For BaTiO3 (cubic perovskite), the biaxial strain in the (110) plane is varied until the density reaches 5.966 g/cm³ within 0.009 g/cm³, with each run calculated by PET-OMat-S in UPET. The choice is limited to -0.75, 0, +0.75 and +1.5 %, because runs were possible only at these settings.

At 0 %, the first calculation gives 5.901 g/cm³. Up to this point the value was too low. It is known that stretching a crystal usually lowers its density, so the search moved to -0.75 % and obtained 5.965 g/cm³. This meets the target within the tolerance, which ended the search.